At which biaxial strain in the (001) plane does the band gap of Al2GaBAs4 (P-42m) reach 0.54 eV, within 0.02 eV? Calculations with LDA in SIESTA answer this. The geometries used here were relaxed with another method, PBEsol. The choice of setting is limited to -1.2, 0, +1.2 and +2.4 %.

Start at +2.4 %. The result is 0.42 eV. The first run sat at an end of the range. Its value was too low. So only the settings on one side are left. We try 0 % next and get 0.65 eV.

From the last two runs, a straight line puts the target at about +1.1 %. The nearest setting is +1.2 %. There we get 0.54 eV. That is close enough. The search took three runs.